# The biaxial strain in the (0001) plane needed for a set mean nearest-neighbour distance of Zn5TeC2 (P-62m)

Search over biaxial strain in the (0001) plane for Zn5TeC2 (P-62m), target mean nearest-neighbour distance 2.0881 Å within 0.0008 Å, using PBE+D3 in GPAW. Settings other than -3, -2, -1 and 0 % cannot be run.

Start at 0 %, giving 2.0944 Å. Because stretching a crystal usually moves its atoms apart and the current value is too high, -2 % is tried next. It gives 2.0828 Å. The last two points, joined by a straight line, give about -1.1 %. Closest available is -1 %, giving 2.0884 Å. The target of 2.0881 Å is met within tolerance, so the search stops here.